For 16 crystals of three elements I look for a formation energy of -2.45 eV/atom, allowing 0.09 eV/atom. The formation energy is calculated in SevenNet with SevenNet-0+D3(BJ), one candidate after another.

The mean atomic mass of each candidate is already known and is listed below.

| candidate | mean atomic mass (u) |
|---|---|
| Y2InN3 (Immm) | 55.78 |
| NaSbS3 (R3c) | 48.19 |
| HfSnO4 (Cm) | 60.20 |
| Ga3InTe4 (P3m1) | 104.30 |
| RbCuO (I4/mmm) | 55.00 |
| Cs2PdF6 (Fm-3m) | 54.03 |
| Sn3PbO4 (Amm2) | 78.42 |
| KLiS2 (P3m1) | 27.54 |
| Na2PdF6 (Fm-3m) | 29.60 |
| Sb4Te3Se3 (Pm) | 110.68 |
| Ga3InAs4 (Cc) | 77.96 |
| Al4SbAs3 (Cm) | 56.81 |
| SbI3Cl8 (P-1) | 65.51 |
| Al2BiAs (P-4m2) | 84.47 |
| Mg2ZnO3 (Immm) | 27.00 |
| In2AsP (R3m) | 83.88 |

I choose candidates with the help of earlier results for crystals of three elements: in these, the mean atomic mass and the formation energy mostly rise together, so a higher mean atomic mass points to a higher formation energy.

The first candidate is KLiS2, and its formation energy comes out as -0.97 eV/atom.

The value exceeds the target. Next comes Mg2ZnO3, with a lower mean atomic mass of 27.00 u, and it gives -2.39 eV/atom.

The search is complete after two runs, since this is the crystal sought.